In this exercise, the thickness of a film with (11-20) faces is varied until the surface energy of InAlN2 (R3m) equals 1.760 J/m² within 0.010 J/m². The values are calculated with r2SCAN using VASP. The admissible settings for a run are 5, 6.6, 8.3 and 9.9 Å. No other values can be treated.

A first calculation at 8.3 Å gives a value of 1.596 J/m². This value is too low. One run alone cannot show which way to go, so we next calculate at 6.6 Å, with the result 1.604 J/m². The change was in the right sense but too small. The next run is therefore made further on, at 5 Å, and gives 1.760 J/m². The result therefore meets the target within the tolerance. In total, three runs were needed.